## Effect of strain along [100] under uniaxial stress on the density of ZrTi3N4 (Cmmm)

At which strain along [100] under uniaxial stress does the density of ZrTi3N4 (Cmmm) reach 5.82 g/cm³, within 0.01 g/cm³? Calculations with r2SCAN in VASP answer this. Values are available at 0, +1, +2 and +3 %. Other settings have no entries.

The first run, at 0 %, gives 5.88 g/cm³. The value so far is too high. Since stretching a crystal usually lowers its density, the next run uses +1 %. It gives 5.85 g/cm³.

A straight line through the last two runs reaches the target at about +2.0 %. The nearest available setting is +2 %. It gives 5.82 g/cm³. This matches the target of 5.82 g/cm³ within the tolerance. The search stops after three runs.